Adjusting share of Li replaced by Cu to reach a target lattice parameter a for Li (fcc)

Search over share of Li replaced by Cu for Li (fcc): the lattice parameter a should come to 4.288 Å within 0.040 Å. Calculations: PBEsol, VASP. Runs are limited to 0, 25, 75 and 100 %.

At 100 % the calculation gives 3.569 Å. With the first run at one end of the range and its value too low, there is only one direction left to search. 25 % comes next and yields 3.891 Å. Right direction, not far enough. Next at 0 %: 4.308 Å. This meets the target within the tolerance, and no further runs are needed.

All runs described above are listed below in the order in which they were made.

```
share replaced (%),a (Å)
100,3.569
25,3.891
0,4.308
```